For Sc2Ge2Te5 (P-3m1), the biaxial strain in the (0001) plane that gives a minimum direct gap of 0.752 eV, within 0.006 eV, is sought here with PBE in FLEUR MaX-R8.1. Before these calculations, all structures were relaxed with rVV10. Calculations can be carried out only at the following settings: -2.4, -1.2, 0, +1.2 and +2.4 %.

At 0 %, the first run gives 0.836 eV. A second run at −1.2 % is needed, as the value is too high and one point does not show the direction. It gives 0.857 eV. This moved away from the target, so +2.4 %, on the other side, is tried next and gives 0.753 eV. The search is complete, since this value is within the tolerance.